Among 13 crystals of the Cu3Au type that contain zirconium, we seek one whose density equals 5.4 g/cm³ within 0.5 g/cm³. The density is computed with r2SCAN in VASP, for a single candidate per run.

Each candidate is listed below with its mean atomic mass, which is known in advance.

```
candidate	mean atomic mass (u)
ZrCo3	67
Zr3Ga	86
ZrAl3	43
ZrCd3	107
MgZr3	74
Zr3Cu	84
ZrPt3	169
CeZr3	103
ScZr3	80
Zr3Ag	95
ZrIr3	167
ZrPd3	103
YZr3	91
```

To guide the choice, we rely on a trend seen in earlier results for crystals of the Cu3Au type that contain zirconium: where the mean atomic mass is higher, the density is mostly higher as well.

We start with CeZr3 and obtain a density of 7.0 g/cm³. That is too high, so a crystal with a lower mean atomic mass is next: YZr3, with a mean atomic mass of 91 u. It gives 6.0 g/cm³. A straight line through the two latest points gives a mean atomic mass of about 84 u. The nearest candidate left is Zr3Cu (84 u), which gives 7.0 g/cm³. Contrary to the rule of thumb, Zr3Cu took us further from the target. The mean atomic mass evidently does not decide everything, and the search goes on. We are above the target and go to a lower mean atomic mass: the calculation for MgZr3, with a mean atomic mass of 74 u, yields 5.5 g/cm³. This value matches the target of 5.4 g/cm³, so the crystal is the one sought, and we stop here.